This search goes through 13 films with (100) faces until one reaches an ionisation energy of 5.995 eV within 0.100 eV. Calculations use revPBE+D3(BJ) in CP2K, one candidate at a time. Structure relaxation was done earlier, with PBEsol.

For each candidate, the band gap is already known from previous calculations:

```json
[
  {"candidate": "AlIn2Cu3O6(100)", "crystal structure": "C2/m", "film": "14.1 Å", "band gap (eV)": 0.20},
  {"candidate": "AlIn2BN4(100)", "crystal structure": "I-4", "film": "11.4 Å", "band gap (eV)": 0.37},
  {"candidate": "Si2GeC(100)", "crystal structure": "Pmn2_1", "film": "8.5 Å", "band gap (eV)": 0.36},
  {"candidate": "SiSn(100)", "crystal structure": "Imm2", "film": "8.4 Å, H-capped", "band gap (eV)": 1.20},
  {"candidate": "AlInBAs3(100)", "crystal structure": "Imm2", "film": "3.8 Å", "band gap (eV)": 0.61},
  {"candidate": "Mg3H2Cl4(100)", "crystal structure": "I4/mmm", "film": "7.3 Å", "band gap (eV)": 4.50},
  {"candidate": "ZnGeN2(100)", "crystal structure": "Pna2_1", "film": "5.4 Å", "band gap (eV)": 1.59},
  {"candidate": "SiGeO4(100)", "crystal structure": "Pmn2_1", "film": "5.6 Å", "band gap (eV)": 2.83},
  {"candidate": "Ga2InN3(100)", "crystal structure": "Cmc2_1", "film": "14.9 Å", "band gap (eV)": 1.27},
  {"candidate": "La2AlGaO6(100)", "crystal structure": "I4/m", "film": "10.8 Å", "band gap (eV)": 3.41},
  {"candidate": "MgHg2SeS2(100)", "crystal structure": "I-4m2", "film": "8.4 Å", "band gap (eV)": 1.15},
  {"candidate": "MgSiO3(100)", "crystal structure": "C2/m", "film": "20.7 Å", "band gap (eV)": 3.24},
  {"candidate": "K2HgO2(100)", "crystal structure": "I4/mmm", "film": "7.8 Å", "band gap (eV)": 1.24}
]
```

Among films with (100) faces, a larger band gap has mostly gone with a higher ionisation energy in earlier results. The search uses this to pick candidates. The search begins with Mg3H2Cl4(100), whose ionisation energy is 7.631 eV. Too high. The next candidate, SiGeO4(100), has a smaller band gap of 2.83 eV and gives 8.070 eV. The result for SiGeO4(100) moved away from the target, against the rule of thumb, so the band gap is not all that counts. Since the value is too high, we choose MgHg2SeS2(100), whose band gap is smaller at 1.15 eV. The result is 5.631 eV. A linear estimate from the last two results points to a band gap near 1.40 eV. The closest remaining candidate is Ga2InN3(100), at 1.27 eV, with a result of 5.981 eV. It is the crystal that was looked for, found after four runs.